Question: which of 10 crystals that contain silicon has a volume per atom of 25.9 Å³, within 0.3 Å³? The volume per atom is calculated with rev-vdW-DF2 in VASP, one candidate at a time.

The mean atomic mass of each candidate is already known:

| candidate | structure | mean atomic mass (u) |
|---|---|---|
| SrSiS3 | R3m | 42.38 |
| TiVSi2Ge2 | F222 | 50.04 |
| SiGe2Sn | R3m | 73.01 |
| SiGeAsP | R3m | 51.65 |
| Ti2Si3Sn2C3 | R3m | 45.34 |
| NbSi4Ge4C | R3m | 50.78 |
| NiSiP2Se6 | C2 | 62.26 |
| ZrSiC2 | P6_3mc | 35.83 |
| SiGe3S8 | I-42m | 41.87 |
| TiSiC2 | P-6m2 | 24.99 |

In crystals that contain silicon, the volume per atom is mostly larger where the mean atomic mass is higher. Earlier results show this, and we use it to choose.

Start with SrSiS3. Result: 20.8 Å³.

Since the result is too low, the next candidate has a higher mean atomic mass. This is NiSiP2Se6, with 62.26 u. Its result: 22.0 Å³.

Too low. Next comes a crystal with a higher mean atomic mass, SiGe2Sn (73.01 u). Result: 25.7 Å³.

That is close enough to 25.9 Å³. This crystal is the answer.